Choosing the pressure for a desired lattice parameter a in Si13Ge (Cm)

Using Tersoff as run in LAMMPS, calculations are performed for Si13Ge (Cm) at several values of the pressure until its lattice parameter a lies within 0.004 Å of 16.726 Å. For this question, the available settings are 0, 0.5, 1 and 1.5 GPa. Runs at any setting in between cannot be made.

At 0 GPa, the first run gives a value of 16.783 Å.

Pressure usually shortens the lattice parameters, as is known from physics. With the current value too high, this fixes the side on which the next setting lies, and 0.5 GPa was therefore run. Its result was 16.754 Å.

By a linear estimate from the two most recent runs, the target lies at about 0.98 GPa. The calculation at the nearest available setting, 1 GPa, gives 16.726 Å.

This is within the tolerance, and the search ends here after three runs.

The table below lists all of the runs described above, in the order in which they were carried out.

| pressure (GPa) | a (Å) |
|---|---|
| 0 | 16.783 |
| 0.5 | 16.754 |
| 1 | 16.726 |